Which of 9 crystals that contain indium has a band gap of 0.340 eV, within 0.030 eV? We calculated the band gap with revPBE+D3(BJ) in VASP, one candidate at a time.

Earlier calculations provide the formation energy for all candidates. The table lists them.

| candidate | structure | formation energy (eV/atom) |
|---|---|---|
| In2SbAs | R3m | −0.0344 |
| AlGa2InS6 | R3 | −0.8286 |
| In2BSb3 | P-3m1 | 0.3152 |
| In3Sb2As | Imm2 | −0.0235 |
| GaInS3 | R-3 | −0.7063 |
| In2AuSb3 | P-3m1 | −0.0084 |
| AlInSbP | Pmm2 | −0.0945 |
| Al2Ga3InAs6 | P3m1 | −0.2611 |
| Al2Ga3InN6 | P3m1 | −0.6770 |

The choice of candidates followed a trend from earlier results for crystals that contain indium. In these, the band gap mostly falls as the formation energy rises. We began with In2SbAs, which gives 0.000 eV. The result falls short of the target. Al2Ga3InAs6, with its lower formation energy of −0.2611 eV/atom, gives 0.350 eV. The result lies within the tolerance. This crystal is the one sought for a target of 0.340 eV, found after two runs.